The maximum zone-centre phonon frequency without LO shift of ZrPtGe (half-Heusler) depends on the pressure. We look for the setting that gives 227.3 cm⁻¹, within 0.7 cm⁻¹. Each run uses PBEsol in VASP 6.6.1. Our data set gives results at 0, 2, 4 and 6 GPa only.

The first run, at 0 GPa, gives 213.1 cm⁻¹. With the first run placed at the extreme end of the range and its result too low, the search could only move in one direction. 2 GPa was therefore tried next, giving 218.1 cm⁻¹. We draw a straight line through the last two results. It hits the target near 5.7 GPa. We run at 6 GPa, the closest setting, and get 227.6 cm⁻¹. This is close enough. We end the search here.